Selecting from bromine-doped crystals by substitution energy

Which of 11 bromine-doped crystals has a substitution energy of 0.50 eV, to within 0.08 eV? To answer this, the substitution energy is calculated for one candidate at a time, with PBE in Quantum ESPRESSO 7.5. Earlier calculations give the distance to the site's neighbours for every candidate, as set out in the following table.

| candidate | crystal structure | defect | mean distance to neighbours (Å) |
|---|---|---|---|
| Zn3Se2S | P3m1 | Br-doped, cell of 24 atoms | 2.702 |
| Rb2TeS | P3 | Br-doped, cell of 36 atoms | 3.396 |
| Cd4Se3S | P-43m | Br-doped, cell of 32 atoms | 2.961 |
| Cd6Se5S | Cm | Br-doped, cell of 36 atoms | 2.953 |
| CdS | wurtzite | Br-doped, +0.75% biaxial strain in the (0001) plane, cell of 36 atoms | 2.914 |
| KNbSe2 | P6_3/mmc | Br-doped, −2% biaxial strain in the (0001) plane, cell of 32 atoms | 2.736 |
| MgCdTe2 | P3m1 | Br-doped, cell of 36 atoms | 3.071 |
| NaS | P6_3/mmc | Br-doped, cell of 32 atoms | 2.912 |
| ZrHfGe2S2 | P4mm | Br-doped, cell of 24 atoms | 2.848 |
| BaCd2TeC | P3m1 | Br-doped, cell of 30 atoms | 3.403 |
| Zn4TeS3 | P-43m | Br-doped, cell of 32 atoms | 2.709 |

For bromine-doped crystals, previous results indicate that the substitution energy is mostly lower where the distance to the site's neighbours is larger. The search makes use of this when choosing the next crystal.

The first candidate is Br-doped BaCd2TeC, whose substitution energy comes out as −0.34 eV.

The result is below the target. We therefore move to a smaller distance to the site's neighbours and take Br-doped MgCdTe2 (3.071 Å), which gives 0.46 eV.

This crystal meets the requirement, and the search is complete.